Finding the pressure that gives SiC (P6_3mc) a chosen maximum zone-centre phonon frequency without LO shift

Sought: the pressure at which SiC (P6_3mc) has a maximum zone-centre phonon frequency without LO shift of 932.1 cm⁻¹, within 2.0 cm⁻¹. Calculations with PBE in VASP 6.6.1. Of all settings, only 0, 3, 6 and 9 GPa can be used for runs.

The first run, at 0 GPa, gives 894.1 cm⁻¹.
The first run used the extreme setting, and its value was too low, so only settings on one side remain. Next is 3 GPa, giving 907.5 cm⁻¹.
By a straight line through the last two runs, the target lies at about 8.5 GPa. Run at 9 GPa, the nearest available: 932.6 cm⁻¹.
The search is complete after three runs, as this result lies within tolerance.